Finding the biaxial strain in the (11-20) plane that gives TaN (NiAs type) a target mean nearest-neighbour distance

We want to find the biaxial strain in the (11-20) plane at which TaN (NiAs type) has a mean nearest-neighbour distance of 2.2016 Å, to within 0.0010 Å, using SevenNet-l3i5 in SevenNet. The calculations can only be carried out at -1.5, -1, -0.5 and 0 %, so the answer has to come from among these settings.

A first run at 0 % comes out at 2.2214 Å. Our current value is too high. Physics points the way here: stretching a crystal usually moves its atoms apart. Following that, we moved to −0.5 % and obtained 2.2115 Å.

A linear estimate based on the last two runs suggests about −1.00 %, so the next run is at −1 %, which comes out at 2.2017 Å. The result is within the tolerance, which completes the search after three runs.

For reference, all of these runs are collected here in the order in which they were made.

```
strain (%),mean nearest-neighbour distance (Å)
0,2.2214
-0.5,2.2115
-1,2.2017
```